The question is at which share of O replaced by N the lattice parameter a of SnSiO4 (Cmmm) reaches 6.262 Å, within 0.001 Å. Calculations with r2SCAN in the unnamed code answer it. Runs can be carried out at 0, 3.12, 6.25 and 12.5 % and at no other settings.

We begin with a run at 0 %. This gives 6.250 Å. The first run was made at a setting at one end of the range, and its value was too low, so only settings on one side remain. The next run therefore uses 6.25 %, which gives 6.262 Å. The result lies within the tolerance. The search took two runs in total.